## Finding a target band gap among crystals that contain magnesium

The task is to find a crystal with a band gap of 1.07 eV, within 0.20 eV. There are 11 crystals that contain magnesium to choose from. We calculate them one by one with MS2 in VASP. The structures used here come from an earlier relaxation with PBEsol. The mean atomic mass is already known for every candidate. The table lists it.

```
candidate	structure	mean atomic mass (u)
MgAg2SiO4	I-4	41.52
CaMgTe2Se8	I-4	79.28
Mg3Ni3As4	P-43m	54.87
MgZn2O3	Imm2	33.84
Mg4Ta2O9	P-3c1	40.21
Mg2TiSiO6	R3	22.06
Mg4SbI2N	I-4m2	60.85
MgGeN2	P3m1	31.24
MgHgTeSe	P3m1	107.87
LaMg2TaO6	R-3	46.45
MgCd3Sn2O8	Pm	51.92
```

We choose the next candidate with a rule from earlier results. For crystals that contain magnesium, the band gap is mostly smaller when the mean atomic mass is higher. We start with CaMgTe2Se8. The result is 0.00 eV. The result is too low. A crystal with a lower mean atomic mass should help. We choose Mg4SbI2N, at 60.85 u, and get 0.17 eV. The value is below the target. Next comes LaMg2TaO6, whose mean atomic mass is lower at 46.45 u. The result is 4.53 eV. The straight line through the last two results reaches the target at a mean atomic mass of about 57.88 u, and Mg3Ni3As4 (54.87 u) is closest among those left. It gives 0.00 eV. Linear estimate puts the mean atomic mass at about 52.88 u, so MgCd3Sn2O8 (51.92 u) is next. It gives 1.15 eV. So this is the crystal we were looking for.